ZnSiN2 (R-3m): finding the share of Zn replaced by Mg that gives the wanted band gap

Here we look for a share of Zn replaced by Mg that brings the band gap of ZnSiN2 (R-3m) to 2.13 eV. The tolerance is 0.02 eV. The runs use rev-vdW-DF2 in VASP 6.6.1. The geometry of each crystal was relaxed earlier, using PBE. Only a fixed set of settings can be run: 0, 25, 50, 75 and 100 %.

We start at 75 %. The result is 2.56 eV. Too high. We do not yet know which way the setting should move. A second run at 50 % gives 2.23 eV.

Right direction, not far enough. We continue to 25 % and get 2.17 eV. Using a straight line through the last two runs, we expect the target near 8 %. The closest setting is 0 %, and it gives 2.12 eV. The search ends here, after four runs, since this result meets the target within the tolerance.